## Finding the biaxial strain in the (001) plane that gives Ga2CuAgSe4 (I-4) a chosen strain normal to the plane

Let us ask at what biaxial strain in the (001) plane the strain normal to the plane of Ga2CuAgSe4 (I-4) equals 1.526 %, allowing a tolerance of 0.300 %. The answer comes from calculations with PET-MAD-S 1.6, made in UPET 0.3.1. Calculations are available only at the following settings: -2, -1, +1 and +2 %.

The search starts at -2 %, where the calculation gives 2.698 %. The value so far is too high. Since a crystal that is stretched in a plane usually gets thinner across it, the next setting lies on the side that corrects this, and it is +1 %. It gives -1.342 %. A straight line through the last two runs reaches the target at about -1.1 %. The nearest setting available is -1 %, which gives 1.357 %. That is within the tolerance, and the search stops here.